**Search among crystals that contain phosphorus for a target elastic constant C12**

Of 11 crystals that contain phosphorus, which reaches an elastic constant C12 of 225.75 GPa, within 4.00 GPa? Calculations with rev-vdW-DF2 in Quantum ESPRESSO answer this, one candidate at a time. Values of the mean nearest-neighbour distance, taken from earlier calculations, are listed for all candidates.

| candidate | structure | mean nearest-neighbour distance (Å) |
|---|---|---|
| PBr3 | P6_3 | 2.272 |
| BP | R3m | 1.855 |
| P2Te2Se | R-3m | 2.729 |
| AlSiPS | P3m1 | 2.307 |
| GaP | P-6m2 | 2.264 |
| B2PN | P-6m2 | 1.689 |
| PCl3 | P6_3 | 2.089 |
| BP | P-6m2 | 1.855 |
| AlSnPS | P3m1 | 2.449 |
| PI3 | P6_3 | 2.516 |
| BP | P6_3/mmc | 1.856 |

The choice is guided by earlier results for crystals that contain phosphorus: a larger mean nearest-neighbour distance usually comes with a lower elastic constant C12. The first candidate is PI3, with an elastic constant C12 of 4.95 GPa. The result lies below the target, so B2PN is tried next, as its mean nearest-neighbour distance is smaller (1.689 Å). It gives 226.36 GPa. This is within the tolerance, and the search stops at this crystal after two runs.